At which pressure does the mean nearest-neighbour distance of Zr2TiO6 (P-3m1) come to 2.105 Å, within 0.002 Å? We answer this with PET-MAD-S 1.6+D3(BJ) calculations in UPET. The available settings are 0, 3, 6 and 12 GPa. No others can be used.

A run at 0 GPa comes first. It returns 2.112 Å.

The value so far is too high. We know that pressure usually brings the atoms closer together. The next setting is therefore 3 GPa. It gives 2.104 Å.

The result is close enough to 2.105 Å. No further run is needed.

Interpolated between runs, the exact target of 2.105 Å lies near 2.63 GPa.